Among 12 films with (100) faces that contain oxygen, one with an ionisation energy of 7.6 eV, within 0.1 eV, is to be found. Candidates are calculated one by one with PBEsol in the unnamed code.

We start from known values. The band gap of each candidate has been calculated before, and the table shows the results.

```
candidate,crystal structure,film,band gap (eV)
Mg5Zn2O7(100),C2/m,9.4 Å,2.0
CaCu2O3(100),Pmmn,4.1 Å,0.3
BiVO4(100),I4_1/amd,7.3 Å,3.0
LaTaSiGeO8(100),I-4m2,6.9 Å,3.0
Sr2GaSbO6(100),I4/m,11.0 Å,1.1
GaCuO2(100),Pna2_1,13.3 Å,0.2
BaScIO2(100),Cmcm,6.0 Å,2.2
ZrTiO4(100),Pmn2_1,3.9 Å,4.2
PbO2(100),Pbcn,7.6 Å,0.5
LuCrO3(100),Pnma,11.0 Å,0.4
HfTiO4(100),C2/m,18.1 Å,3.4
KNa2AsO4(100),I-42m,14.3 Å,3.2
```

Earlier calculations on films with (100) faces that contain oxygen show that the ionisation energy mostly increases with the band gap. This rule, which we apply only to films with (100) faces that contain oxygen, guides the choice.

Starting with BaScIO2(100), we find an ionisation energy of 6.0 eV. This is too low, so we turn to a crystal with a larger band gap: ZrTiO4(100), with 4.2 eV. It gives 7.6 eV. This crystal meets the requirement, and we stop here after two runs.